**Selecting a crystal by substitution energy from among phosphorus-doped crystals**

The aim is to find, among 12 phosphorus-doped crystals, one with a substitution energy of 1.22 eV within 0.20 eV. Candidates are calculated one by one using PBE in VASP.

The candidates and their change in volume per atom, as found in earlier calculations, are as follows.

| candidate | crystal structure | defect | change in volume (%) |
|---|---|---|---|
| ZnBeS2 | P3m1 | P-doped, −3% biaxial strain in the (0001) plane, cell of 36 atoms | 0.40 |
| Ti2Pt2SiGe | P-4m2 | P-doped, cell of 24 atoms | -0.68 |
| MgZnO2 | R-3m | P-doped, cell of 32 atoms | 5.79 |
| CdO | rock salt | P-doped, cell of 32 atoms | 3.32 |
| SrHfCO | R3m | P-doped, cell of 28 atoms | 3.79 |
| Si8Ge3Sn | P3m1 | P-doped, cell of 36 atoms | -0.14 |
| PbTe | rock salt | P-doped, cell of 32 atoms | -1.52 |
| TaMoN | P4/nmm | P-doped, cell of 24 atoms | 4.03 |
| Nb2W3C2N3 | P-6m2 | P-doped, cell of 40 atoms | 2.09 |
| TiN | rock salt | P-doped, cell of 32 atoms | 3.93 |
| TaSiC2 | P-4m2 | P-doped, cell of 32 atoms | 2.67 |
| Au2S | Pn-3m | P-doped, cell of 24 atoms | 0.41 |

Among phosphorus-doped crystals, a larger change in volume per atom has mostly gone with a higher substitution energy in earlier results. The search uses this to decide which candidate to try.

The search starts with P-doped SrHfCO. Its substitution energy comes out at 4.97 eV.

The result lies above the target. We therefore move to a smaller change in volume per atom and try P-doped Si8Ge3Sn (-0.14 %), which gives 0.44 eV.

From the last two results, a linear estimate places the target at about 0.54 % in change in volume per atom. Among those left, P-doped Au2S is nearest, with 0.41 %, and returns 1.08 eV.

This is the crystal the search was looking for, so it ends here.